Problem: find a crystal among 12 crystals that contain zirconium with a mean nearest-neighbour distance of 2.7836 Å, within 0.0300 Å. Method: calculate the mean nearest-neighbour distance with PET-OMat-S in UPET 0.3.1, candidate by candidate.

For all candidates, the mean atomic mass is known in advance:

| candidate | mean atomic mass (u) |
|---|---|
| ZrTiTa2Si4 (Pmmm) | 77 |
| ZrSnO3 (cubic perovskite) | 52 |
| Zr2NiPtSi4 (Pm) | 69 |
| Zr3InCN3 (P4/mmm) | 55 |
| ZrC12 (Fm-3m) | 18 |
| ZrTi7N4 (Amm2) | 40 |
| Sr2ZrFeO6 (Fm-3m) | 42 |
| ZrHf2TiSi4 (Pmmm) | 76 |
| Mg2ZrSnS6 (R3) | 45 |
| Zr2CoAg (Amm2) | 87 |
| ZrRu2Sn (Heusler) | 103 |
| ZrNi (CsCl type) | 75 |

For crystals that contain zirconium, earlier results show that mean atomic mass and mean nearest-neighbour distance mostly rise together: a higher mean atomic mass usually means a larger mean nearest-neighbour distance. The choice follows from this.

Our first choice is Zr2CoAg, and its mean nearest-neighbour distance is 2.6502 Å.

The value falls short of the target, which points to a crystal with a higher mean atomic mass. ZrRu2Sn has 103 u, and its calculation gives 2.8015 Å.

This crystal meets the target of 2.7836 Å within the tolerance, so it is the one we wanted.